## Progress on finding the biaxial strain in the (0001) plane that gives MoN (NiAs type) the wanted mean nearest-neighbour distance

The question for this part of the work was at what biaxial strain in the (0001) plane the mean nearest-neighbour distance of MoN (NiAs type) comes to 2.172 Å, within 0.001 Å. We answered it with PET-OMAD-S calculations in UPET 0.3.1. Only the settings -2, -1, 0, +1 and +2 % were available for runs, and no values between them have been computed.

At 0 %, the first calculation returned 2.159 Å. Since stretching a crystal usually moves its atoms apart, and the value found so far was too low, the search shifted to +1 %, where the result was 2.165 Å.

A linear estimate from the latest two points places the target at roughly +2.2 %, and the run at the nearest setting, +2 %, returned 2.172 Å. The result matches the target of 2.172 Å within the tolerance, and with three runs made the search was finished.